## Biaxial strain in the (0001) plane required for a target minimum direct gap in Si3N4 (P6_3/m)

At which biaxial strain in the (0001) plane does the minimum direct gap of Si3N4 (P6_3/m) come to 4.20 eV, within 0.02 eV? Calculations with PBEsol in Quantum ESPRESSO 7.5 answer this. The structures used here come from an earlier relaxation with PBE. Calculations can be run only at the following settings: -1.5, -0.75, 0, +0.75 and +1.5 %.

Starting at 0 %, the calculation gives 4.32 eV.

The value is too high, and a single run does not indicate the direction. A second run at -1.5 % therefore follows, and it gives 4.17 eV.

Because the target lies between the values found at -1.5 % and 0 %, the setting -0.75 % in between is tried. It gives 4.26 eV.

The target of 4.20 eV falls between the results of neighbouring settings -1.5 % and -0.75 %. Neither of these is within the tolerance, and there is no setting in between, so the search stops here. The closer of the two is -1.5 %, with 4.17 eV. On a straight line between the two results, 4.20 eV would be reached at about -1.25 %.